The minimum direct gap of AlGaO3 (R32) is to be brought to 5.382 eV, within 0.020 eV, by varying the strain along [0001] under uniaxial stress. Each run is an HSE06@PBE calculation in GPAW 26.7.0. All calculations use structures relaxed earlier with PBE. Runs are possible only at the following settings: 0, +1.2, +2.4 and +3.6 %.

A first run at 0 % yields 5.578 eV. The value from the first run, taken at an end of the range, is too high. This leaves the settings on one side only, and +2.4 % comes next, giving 5.378 eV. The target 5.382 eV is met within the tolerance, and the search ends. Interpolating between the runs gives about +2.35 % for exactly 5.382 eV.